### Target in-plane stress for CsPbI3 (P4/mbm): search over biaxial strain in the (001) plane

At which biaxial strain in the (001) plane does the in-plane stress of CsPbI3 (P4/mbm) reach -0.326 GPa, within 0.070 GPa? Calculations with PET-MAD-S 1.6+D3(BJ) in UPET answer this. Each run must use one of the following settings: -2, -1, +1 and +2 %.

The first run, at +2 %, gives 0.598 GPa. It is known that more stretching needs more tensile stress. As the value so far is too high, -1 % is chosen next and yields -0.359 GPa. This meets the target -0.326 GPa within the tolerance. The search ends here, after two runs. By interpolation, the setting for exactly -0.326 GPa is about -0.90 %.